Search for a target Young's modulus among crystals that contain antimony

Which of 14 crystals that contain antimony has a Young's modulus of 259.91 GPa, within 3.00 GPa? The Young's modulus is calculated for one candidate at a time with PET-MAD-S 1.6 in UPET.

From earlier calculations, the candidates have the following volumes per atom.

| candidate | structure | volume per atom (Å³) |
|---|---|---|
| BaSb2 | P6/mmm | 36.7 |
| La4SbP3 | Pm-3m | 29.3 |
| Na2Mg2SbP | P4mm | 24.2 |
| In4Sb2AsP | R3m | 30.8 |
| Pt5PbSb | P4/mmm | 18.4 |
| GaInTlSb3 | Imm2 | 33.7 |
| In8SbAsP6 | Cm | 27.1 |
| AlGa2Sb2As | C222_1 | 26.8 |
| Li2VSbO6 | R-3 | 9.7 |
| Al2Ga4Sb2PN3 | Pm | 18.6 |
| Sn3Sb5 | P4mm | 30.6 |
| In4SbAs2N | Pm | 25.9 |
| Al5GaSb4As2 | Pm | 27.1 |
| In5Sb4As | Imm2 | 33.6 |

For crystals that contain antimony, earlier results indicate that the Young's modulus mostly falls as the volume per atom rises: a larger volume per atom usually means a lower Young's modulus. This informs the selection.

1. Pt5PbSb is taken first and gives 89.36 GPa.
2. Too low, so the search turns to a smaller volume per atom, choosing Li2VSbO6 (9.7 Å³), which gives 261.53 GPa.

This meets the target of 259.91 GPa within the tolerance, so the crystal is the one looked for.